Which of 15 crystals that contain manganese has a Fermi velocity of 6.3 ×10⁵ m/s, within 0.3 ×10⁵ m/s, is determined by calculating the Fermi velocity of one candidate at a time with r2SCAN+rVV10 in VASP 6.6.1. The calculations used structures previously relaxed with PBE. The candidates and their known mean atomic mass are listed below.

| candidate | mean atomic mass (u) |
|---|---|
| EuMnO2 (R-3m) | 59.72 |
| MnPd (P4/mmm) | 80.68 |
| LiMnO2 (R3m) | 23.47 |
| Mn2CoGe (F-43m) | 60.36 |
| Mn2ZnNi (P4/mmm) | 58.49 |
| MnCuSb (half-Heusler) | 80.08 |
| MnZnNi2 (Pmmm) | 59.43 |
| Mn2CoSn (F-43m) | 71.88 |
| MnPdSb (half-Heusler) | 94.37 |
| MnFe (CsCl type) | 55.39 |
| MnPt (P4/mmm) | 125.01 |
| MnSb (NiAs type) | 88.35 |
| MnFePt2 (I-4m2) | 125.24 |
| MnNi3 (Cu3Au type) | 57.75 |
| MnPtSb (half-Heusler) | 123.93 |

Earlier results show that for crystals that contain manganese the Fermi velocity is mostly higher when the mean atomic mass is higher. The choice of candidates follows this trend.

MnNi3 is calculated first. Its Fermi velocity is 4.2 ×10⁵ m/s. As the result lies below the target, MnPd is chosen next for its higher mean atomic mass of 80.68 u. It yields 7.7 ×10⁵ m/s. Joining the two latest results by a straight line gives a mean atomic mass of roughly 71.51 u for the target. Among those left, Mn2CoSn, with 71.88 u, lies nearest. Its result is 5.7 ×10⁵ m/s. The last two results, taken on a straight line, reach the target at a mean atomic mass of approximately 74.52 u. The candidate closest to this value is MnCuSb (80.08 u), for which the result is 6.4 ×10⁵ m/s. The result agrees with the target of 6.3 ×10⁵ m/s within the tolerance, and this crystal is therefore the one that was sought.